Which of 8 crystals of space group Imm2 that contain oxygen has a shear modulus of 28.9 GPa, within 3.0 GPa? The shear modulus is calculated for one candidate at a time with SevenNet-0 in SevenNet.

The following table gives the volume per atom of the candidates, taken from earlier calculations.

| candidate | volume per atom (Å³) |
|---|---|
| TiRuGe2O8 | 10.35 |
| Cd3Cu4O7 | 12.25 |
| AlGaCu2O4 | 10.80 |
| Mg2Cd2SiSnO8 | 12.11 |
| Sr2Ca2Bi2O | 30.16 |
| Sr2Ca2As2O | 25.64 |
| HfWSiGeO8 | 10.61 |
| Sr2Ca2Sb2O | 28.57 |

For crystals of space group Imm2 that contain oxygen, earlier results give a useful rule: when the volume per atom is larger, the shear modulus is mostly lower. The choice below follows this rule. Candidate 1 is Sr2Ca2As2O, with a calculated shear modulus of 19.1 GPa. This is too low, so the next candidate should have a smaller volume per atom. We take Cd3Cu4O7, whose volume per atom is 12.25 Å³. It gives 23.9 GPa. The value is short of the target, so a crystal with a smaller volume per atom comes next. For HfWSiGeO8, with 10.61 Å³, the result is 86.6 GPa. From the last two results, a straight line points to a volume per atom near 12.12 Å³. Mg2Cd2SiSnO8 is nearest among those left, with 12.11 Å³, and gives 38.0 GPa. The search stops after four runs without a result. According to the results so far and the guiding rule, the volume per atom of the wanted crystal should lie between 12.11 Å³ and 12.25 Å³. No candidate left untried lies within this interval. The closest value came from Cd3Cu4O7: 23.9 GPa.